I look for the share of Cl replaced by I that gives BiSCl (Pnma) a volume per atom of 27.111 Å³, within 0.300 Å³. Method: r2SCAN+D3(BJ), run in VASP. Only 0, 25, 50, 75 and 100 % can be computed, so I stay with those.

First run, at 75 %: 29.900 Å³. Above the target. To find the direction, I add a run at 100 %. It gives 31.087 Å³. A linear estimate gives about 16 %. I take 25 %, the nearest setting, and get 27.222 Å³. That meets the target of 27.111 Å³, and I end the search.

I collect all runs in the table below, earliest first.

| share replaced (%) | volume per atom (Å³) |
|---|---|
| 75 | 29.900 |
| 100 | 31.087 |
| 25 | 27.222 |